We seek the pressure at which TiPdGe (half-Heusler) has a mean nearest-neighbour distance of 2.52 Å, within 0.01 Å. The answer comes from PET-OMat-S+D3(BJ) calculations in UPET 0.3.1. The available settings are 0, 5, 10 and 20 GPa. No others can be used.

A first run at 0 GPa gives 2.55 Å. The current result is too high. Because pressure usually brings the atoms closer together, the search turned to 10 GPa, which gave 2.50 Å. A linear estimate from the last two runs points to about 6.0 GPa. We run the closest setting, 5 GPa, and get 2.52 Å. The result lies within the tolerance. No further runs are needed.